# Matching a target band gap among crystals that contain arsenic

Using r2SCAN+D3(BJ) in GPAW 26.7.0, we calculate the band gap of 8 crystals that contain arsenic one after another until one reaches 0.5 eV within 0.1 eV. Before these calculations, the crystal structures are relaxed with LDA. The table collects the mean atomic mass of the candidates, which we know before starting.

```
candidate,structure,mean atomic mass (u)
Ga3As2N,P3m1,62.17
In2AsP,P-4m2,83.88
Al3As2P,Imm2,43.63
AlGa2As3,P3m1,65.20
In3AsP2,Imm2,80.22
CdHgAsI,R3m,128.71
Ga3As2P,Imm2,65.00
Al3AsP2,Imm2,36.30
```

The choice follows a trend from earlier results for crystals that contain arsenic: those with a higher mean atomic mass mostly show a smaller band gap.

1. We start with Al3As2P, whose band gap comes out at 1.8 eV.
2. Since the result is too high, the next candidate has a higher mean atomic mass. For In2AsP (83.88 u), we obtain 0.7 eV.
3. This is too high, so we turn to a crystal with a higher mean atomic mass: CdHgAsI, with 128.71 u, gives 0.0 eV.

Search terminated without result. From the results so far and the search rule, the sought crystal should have a mean atomic mass between 83.88 u and 128.71 u. None of the untried candidates falls in this interval. Closest value obtained: 0.7 eV, for In2AsP.